The question is simple to state: what strain along [010] under uniaxial stress gives Al2In2P3N (Pmm2) a maximum zone-centre phonon frequency without LO shift of 656.70 cm⁻¹, to within 1.00 cm⁻¹? Calculations with HSE06 in the unnamed plane-wave code provide the answer. For this question, I am limited to -3, -1.5, 0, +1.5 and +3 %.

At 0 % the calculation gives 649.45 cm⁻¹. Since the result lies below the target and one run says nothing about the direction, I add a run at +1.5 %, which gives 642.36 cm⁻¹.

If I draw a straight line through the last two results, it meets the target near -1.5 %. I run the closest available setting, -1.5 %, and obtain 656.41 cm⁻¹. This is within the tolerance, so the search ends here.